Goal: a Fermi velocity of 10.2 ×10⁵ m/s, to within 0.3 ×10⁵ m/s. The candidates are 11 crystals of two elements. PBE+SOC calculations in SIESTA 5.4.2 are run for one at a time. Earlier calculations give the volume per atom of each candidate. The table lists them.

```
candidate	structure	volume per atom (Å³)
ScSe	rock salt	20.8
InCu	R-3m	18.6
MgAg	CsCl type	18.7
HgTe	rock salt	27.7
SrLi	CsCl type	36.8
SrCd	CsCl type	32.8
NaSr	CsCl type	44.3
CuSn	R-3m	19.4
CdTe	rock salt	28.3
HfN	rock salt	11.7
ScS	rock salt	17.8
```

The choice is guided by earlier results. In crystals of two elements, a larger volume per atom mostly comes with a lower Fermi velocity. First up: HgTe, with a Fermi velocity of 6.9 ×10⁵ m/s. This falls short. A smaller volume per atom should help, so ScS is tried. Its volume per atom is 17.8 Å³, its result 7.2 ×10⁵ m/s. Too low. We move to a smaller volume per atom and pick HfN (11.7 Å³). The result is 10.8 ×10⁵ m/s. After three runs, no match has turned up. The guiding rule, together with these results, places the wanted volume per atom between 11.7 Å³ and 17.8 Å³. No candidate left to try lies inside that window. Of all the crystals computed, HfN came nearest, with 10.8 ×10⁵ m/s.